We search 10 crystals of space group P4/mmm for a mean nearest-neighbour distance of 2.2383 Å, with a tolerance of 0.0400 Å. Candidates are calculated one by one using PET-OMat-S in UPET.

The mean atomic mass of every candidate is already known and is listed below.

```
candidate   mean atomic mass (u)
La2VCuO6                      49
MgHg3Te3Se                   136
Al4Ni3Rh                      48
Al3InN4                       31
Al2Cu                         39
AgSb                         115
CoCu3                         62
ScHfN2                        63
LaSnPb2                      168
Ba2CdHgO4                     81
```

Earlier results for crystals of space group P4/mmm suggest a rule. Those with a higher mean atomic mass mostly show a larger mean nearest-neighbour distance, and this steers the choice.

Starting with MgHg3Te3Se, we get 2.9980 Å. Since the value is above the target, the next choice is ScHfN2, whose mean atomic mass is lower at 63 u. The result is 2.2536 Å. This is the crystal the search was looking for.